**Finding the pressure that gives PtSi (Pnma) a chosen mean nearest-neighbour distance**

We seek the pressure at which PtSi (Pnma) has a mean nearest-neighbour distance of 2.416 Å, to within 0.001 Å, and determine it with PET-MAD-S 1.6 calculations in UPET. Calculations are available only at the following settings: 0, 3, 6 and 12 GPa.

Starting at 0 GPa, we find 2.431 Å. It helps here to recall that pressure usually brings the atoms closer together. The value obtained so far is too high, so the next run uses 3 GPa, on the side this indicates, and yields 2.424 Å.

A straight line through the last two runs reaches the target at about 6.4 GPa. The nearest setting available is 6 GPa, which gives 2.417 Å. The target of 2.416 Å is thus met within the tolerance, and the search ends.